The objective was an effective electron mass of 0.294 mₑ (tolerance 0.004 mₑ) for GeSnSe2 (Pmn2_1), adjusted through the biaxial strain in the (010) plane. Runs were done in GPAW 26.7.0 with SCAN. Structural relaxation had been done separately, with rev-vdW-DF2. Runs were possible only at -0.8, 0, +0.8 and +1.6 %.

The search started at -0.8 %, which gave 0.219 mₑ. Since the first run was already at the limit of the range and gave too low a value, the remaining settings all lay in one direction. +0.8 % was selected next. Result: 0.294 mₑ. This satisfied the target value, 0.294 mₑ, within the tolerance. The search was stopped after two runs.